Determination of the pressure at which CdPbS2 (P3m1) attains a prescribed lattice parameter a

For CdPbS2 (P3m1), the pressure is sought at which a lattice parameter a of 4.1222 Å is obtained, with a tolerance of 0.0080 Å. All runs were carried out with PBE in CP2K. The settings accessible to the calculations are restricted to 0, 1, 2, 3 and 4 GPa.

Starting at 1 GPa, the calculation yields 4.2363 Å. The last value was found to be too high. This points to the side of 2 GPa, because pressure usually shortens the lattice parameters, and a value of 4.1963 Å was obtained with that setting. A straight line through the last two results reaches the target at about 3.9 GPa. The nearest available setting, 4 GPa, gives 4.1218 Å. The target value, 4.1222 Å, is thus reached within the tolerance, and the search was stopped.